The question is which biaxial strain in the (11-20) plane gives CoPdSO (R3m) a volume per atom of 12.627 Å³, allowing 0.020 Å³. It is settled by PBEsol calculations in VASP 6.6.1. The data cover the settings -2, -1, 0, +1 and +2 % and no others.

Starting at 0 % yields 12.520 Å³. Given that stretching a crystal usually gives it more volume, and that the present result is too low, the search continues with +1 %. The value there is 12.639 Å³. The run at +1 % gives 12.639 Å³, which meets the target. In total two runs were needed.